Among 9 crystals that contain phosphorus, which one has a band gap of 0.87 eV to within 0.05 eV? I find out by calculating candidates one by one with r2SCAN, in the unnamed code. Earlier calculations give the following values of formation energy for the candidates.

| candidate | formation energy (eV/atom) |
|---|---|
| In6Sb3PN2 (Cm) | 0.109 |
| In4PN3 (P3m1) | -0.035 |
| InP (zinc blende) | -0.377 |
| InPO4 (I4_1/amd) | -2.215 |
| B4PN3 (P3m1) | -0.648 |
| AuP2 (P2_1/c) | -0.062 |
| Zn2Sn2Sb3P (C2) | -0.127 |
| Ga6SbAsP4 (C222) | -0.426 |
| In6SbAsP4 (C222) | -0.330 |

For crystals that contain phosphorus, earlier results show that a smaller band gap mostly comes with a higher formation energy. This guides my choice among the candidates. AuP2 comes first and gives 0.16 eV. Since the result lies below the target, I choose a candidate with a lower formation energy. It is Ga6SbAsP4 (-0.426 eV/atom), and the result is 1.16 eV. A linear estimate from the last two results places the target near a formation energy of -0.320 eV/atom. The closest remaining candidate is In6SbAsP4 (-0.330 eV/atom). It gives 0.47 eV. The value falls short of the target. Next comes InP, with a lower formation energy of -0.377 eV/atom, and it gives 1.03 eV. The search ends without a match. From the results so far and the rule that guided the search, the wanted crystal should have a formation energy between -0.377 eV/atom and -0.330 eV/atom, but none of the untried candidates falls in that range. The closest result was that of InP, at 1.03 eV.